Crystals that contain scandium with a desired effective electron mass

The target is an effective electron mass of 1.8 mₑ within 0.1 mₑ. Candidates are 8 crystals that contain scandium, calculated successively with r2SCAN in GPAW 26.7.0. Earlier calculations give the minimum direct gap of each candidate:

| candidate | minimum direct gap (eV) |
|---|---|
| Y3Sc2InN6 (P2/m) | 1.0 |
| Sc2SiGeO7 (Cm) | 5.2 |
| ScAgO2 (R-3m) | 3.2 |
| YScAl4N6 (Cm) | 2.1 |
| Sc2AlN3 (C2/m) | 1.0 |
| ScInO3 (P3m1) | 2.8 |
| LuScTa2O8 (P2) | 4.6 |
| ScTaSn2O6 (Fm-3m) | 2.2 |

For crystals that contain scandium, earlier results link a larger minimum direct gap mostly to a larger effective electron mass. This guides the selection.

We start with Sc2AlN3, whose effective electron mass comes out as 0.4 mₑ.

Since the value lies below the target, we turn to LuScTa2O8, whose minimum direct gap is larger at 4.6 eV. It gives 1.8 mₑ.

With this result, the crystal matching 1.8 mₑ is found.